Screening crystals that contain cadmium for a target transverse speed of sound

We look among 12 crystals that contain cadmium for one with a transverse speed of sound of 1.46 km/s, within 0.05 km/s. The transverse speed of sound is calculated for one candidate at a time, with SevenNet-l3i5+D3(BJ) in SevenNet. For each candidate, the known mean atomic mass is given below.

| candidate | mean atomic mass (u) |
|---|---|
| MgZn4CdTe6 (Cm) | 97.0 |
| MgZn2Cd3Te6 (P3m1) | 104.8 |
| CdSe (wurtzite) | 95.7 |
| Be3Cd3Se5S (P3m1) | 65.9 |
| MgCdSn2O6 (R3) | 47.0 |
| ZnCdSe2 (R3m) | 83.9 |
| Mg3Cd3Se2S4 (Cm) | 58.0 |
| MgCd2HgS4 (Cm) | 72.2 |
| Mg3Zn2CdTe6 (Cm) | 90.1 |
| MgHf2CdO6 (R3) | 59.0 |
| CdS (wurtzite) | 72.2 |
| MgCd4O5 (R3m) | 55.4 |

For crystals that contain cadmium, mean atomic mass and transverse speed of sound mostly move in opposite directions in earlier results. A higher mean atomic mass therefore suggests a lower transverse speed of sound. The search begins with MgZn4CdTe6, which gives 1.66 km/s. This is too high, so a crystal with a higher mean atomic mass is next: MgZn2Cd3Te6, with 104.8 u. It gives 1.50 km/s. This is the crystal sought. In total, two runs were made.